The question is which strain along [100] under uniaxial stress brings the density of Hf3Ti2NbN6 (Amm2) to 10.30 g/cm³, within 0.02 g/cm³. Calculations with PBEsol in VASP answer it. The available settings are 0, +1.5, +3 and +4.5 %. No others can be run.

Run one is at 0 %. It gives 10.51 g/cm³. So far the result is too high. Since stretching a crystal usually lowers its density, the next setting is +1.5 %. It gave 10.41 g/cm³. A straight line through the last two runs reaches the target near +3.1 %. The nearest available setting is +3 %. It gives 10.30 g/cm³. The value falls inside the tolerance. The search took three runs in all.